## Picking out one of the crystals of space group I4mm by its formation energy

The question is which of 11 crystals of space group I4mm has a formation energy of −0.93 eV/atom, within 0.09 eV/atom. The formation energy is calculated for one candidate at a time with MACE-MPA-0 in MACE.

Earlier calculations already give the mean nearest-neighbour distance for every candidate, as listed here:

| candidate | mean nearest-neighbour distance (Å) |
|---|---|
| CoCuPt | 2.5792 |
| Cu6PbO5 | 2.0226 |
| Al6Ni2PtRh2Ir | 2.5458 |
| HfNbPb2O6 | 2.1185 |
| LuVHg | 2.9845 |
| ZrTaCu | 2.7862 |
| Pb5Te2SeS2 | 2.9704 |
| ZrNbVN3 | 2.1056 |
| HfTiMoN3 | 2.1150 |
| KNa2AgO2 | 2.2522 |
| ZrNbPb2O6 | 2.1059 |

In earlier results for crystals of space group I4mm, those with a larger mean nearest-neighbour distance have mostly had a higher formation energy as well, and this guides the choice here. Starting with CoCuPt, the calculation gives 0.00 eV/atom. Being too high, this calls for a candidate with a mean nearest-neighbour distance that is smaller. KNa2AgO2, at 2.2522 Å, gives −1.09 eV/atom. As the result lies below the target, the search continues with Al6Ni2PtRh2Ir, where the mean nearest-neighbour distance is larger at 2.5458 Å, and obtains −0.89 eV/atom. This is the crystal we were looking for, so the search stops here.